At which biaxial strain in the (0001) plane does the maximum zone-centre phonon frequency without LO shift of TiB2 (P6/mmm) reach 941 cm⁻¹, within 6 cm⁻¹? Calculations with PBEsol in the unnamed plane-wave code answer this. Runs are possible at -1, 0, +1 and +2 % and at no other setting.

A first run is made at 0 %, and it gives 901 cm⁻¹. The value is below the target. With only one run, the direction is not yet known, so we try +1 % as well and obtain 858 cm⁻¹. A linear estimate based on the last two runs gives about −0.9 %. Running at the nearest setting, −1 %, yields 943 cm⁻¹. This is within the tolerance of the target, so the search ends here.